# Sifting through crystals that contain lead in pursuit of a given effective electron mass

The task is to find, among 10 crystals that contain lead, one with an effective electron mass of 0.35 mₑ, give or take 0.01 mₑ. Candidates are calculated one by one with rev-vdW-DF2 in CP2K.

For each candidate, the band gap has already been calculated. Those values are as follows.

\begin{tabular}{lrr}
\hline
candidate & structure & band gap (eV) \\
\hline
CdPb4Te4Se & R3m & 0.62 \\
SnPbO3 & cubic perovskite & 0.65 \\
PbSeO3 & P2\_1/m & 2.75 \\
ZnPb3Se3S & R3m & 0.76 \\
HgPb4Te4Se & R3m & 0.43 \\
HfPbSO2 & P4/mmm & 1.43 \\
HfPbO3 & cubic perovskite & 2.38 \\
Pb2Bi2Se5 & P-3m1 & 0.33 \\
PbIF & P4/nmm & 1.79 \\
SnPbI2Br2 & Pm & 1.80 \\
\hline
\end{tabular}

Previous results for crystals that contain lead suggest a useful rule: where the band gap is larger, the effective electron mass is mostly larger too. The search makes use of this.

We start with ZnPb3Se3S, which gives 0.53 mₑ. Since the value is above the target, a crystal with a smaller band gap comes next. Pb2Bi2Se5, whose band gap is 0.33 eV, yields 0.13 mₑ. A straight line through the last two results puts the target at a band gap of about 0.57 eV. The nearest of the remaining candidates is CdPb4Te4Se, at 0.62 eV, and it gives 0.17 mₑ. Since the value is below the target, a crystal with a larger band gap comes next. SnPbO3, whose band gap is 0.65 eV, yields 0.20 mₑ. That brings the search to a close, empty-handed. Both the rule used to pick candidates and the results in hand indicate that the crystal sought would have a band gap in the range from 0.65 eV to 0.76 eV. There is, though, no candidate yet to be tried within that range. Across all four runs, the nearest figure was 0.20 mₑ, for SnPbO3.